Finding the strain along a shortest lattice vector under uniaxial stress that gives WSeS (single layer) a target band gap

We look for the strain along a shortest lattice vector under uniaxial stress at which WSeS (single layer) has a band gap of 1.966 eV, within 0.010 eV, using GFN1-xTB calculations in tblite. Calculations are available only at the following settings: 0, +1, +2 and +4 %.

We start at +1 % and obtain 2.041 eV. This is too high, and one run does not show which way to go. A second run at 0 % gives 2.114 eV. Drawing a straight line through the last two results puts the target near +2.0 %. At the nearest setting, +2 %, the result is 1.970 eV. The search is complete, since the result now meets the target of 1.966 eV within the tolerance. It used three runs.